Which of 12 crystals that contain gallium has a shear modulus of 44.2 GPa, within 5.0 GPa? To find out, we calculate the shear modulus for one candidate after another with PET-OMat-S in UPET. We start from the formation energy of each candidate, which earlier calculations provide, as shown in the following table.

```json
[
  {"candidate": "GaIn3Bi4", "structure": "P-43m", "formation energy (eV/atom)": 0.0404},
  {"candidate": "Al3Ga2InP6", "structure": "Cm", "formation energy (eV/atom)": -0.4770},
  {"candidate": "Sc2Al2GaN5", "structure": "Imm2", "formation energy (eV/atom)": -1.2879},
  {"candidate": "Ga3In2Sb5", "structure": "R3m", "formation energy (eV/atom)": -0.1100},
  {"candidate": "AlGaSbN", "structure": "Pmm2", "formation energy (eV/atom)": -0.1580},
  {"candidate": "Ga3B2N5", "structure": "I-4m2", "formation energy (eV/atom)": -0.4844},
  {"candidate": "AlGaBN3", "structure": "P3m1", "formation energy (eV/atom)": -0.7517},
  {"candidate": "GaInBi2", "structure": "P3m1", "formation energy (eV/atom)": 0.0536},
  {"candidate": "Mn2GaTlCo4", "structure": "R-3m", "formation energy (eV/atom)": 0.0537},
  {"candidate": "Al2GaBSb2As2", "structure": "Cm", "formation energy (eV/atom)": -0.0662},
  {"candidate": "Sc2AlGaN4", "structure": "Pmmm", "formation energy (eV/atom)": -1.1841},
  {"candidate": "Al3Ga3Bi2N4", "structure": "Cm", "formation energy (eV/atom)": -0.2984}
]
```

The choice is guided by a pattern seen in earlier results for crystals that contain gallium: a higher formation energy mostly comes with a lower shear modulus. The search begins with Al2GaBSb2As2, at 38.3 GPa. Below target. The next choice is Ga3In2Sb5, with a lower formation energy of -0.1100 eV/atom. Its result is 21.4 GPa. The value for Ga3In2Sb5 moved against the expected direction, so the formation energy is not all that counts here. We proceed with the remaining candidates. Because the result is too low, we choose Al3Ga3Bi2N4 next, whose formation energy of -0.2984 eV/atom is lower. Its value is 47.6 GPa. This crystal meets the tolerance, and the search closes after three runs.